Search over biaxial strain in the (001) plane for a wanted minimum optical phonon frequency of NbW2 (I4/mmm)

This search looked for the biaxial strain in the (001) plane that brought the minimum optical phonon frequency of NbW2 (I4/mmm) to 150.8 cm⁻¹, with a tolerance of 0.6 cm⁻¹, using PBE in GPAW. Calculations could be carried out only at -1.6, -0.8, 0, +0.8 and +1.6 %.

At +1.6 %, the first run gave 146.9 cm⁻¹.
The first run sat at one end of the range of settings and fell short of the target. With settings left on one side only, 0 % was chosen next. It gave 153.7 cm⁻¹.
From the last two runs, a linear estimate placed the target near +0.68 %. The nearest available setting, +0.8 %, gave 150.5 cm⁻¹.
This value was accepted as within the tolerance, which ended the search.